For In4SbAsP2 (Pm), the share of In replaced by Al is sought at which the mean nearest-neighbour distance comes to 2.425 Å (within 0.007 Å). Calculations with revTPSS in VASP were used for this. The available settings are limited to 0, 25, 50, 75 and 100 %.

Starting at 0 %, the result is 2.609 Å.
A result that is too high at the edge of the range leaves only one direction open. Accordingly, 25 % was chosen next, giving 2.541 Å.
From a straight line through the two most recent results, the target should be met near 68 %. The run was made at 75 %, the nearest possible setting, giving 2.440 Å.
Moving in the same direction, a run at 100 % was made, since the last step did not go far enough. It yields 2.423 Å.
This falls within the tolerance, so the search is complete after four runs.
An interpolation between the calculated points places exactly 2.425 Å at roughly 97.1 %.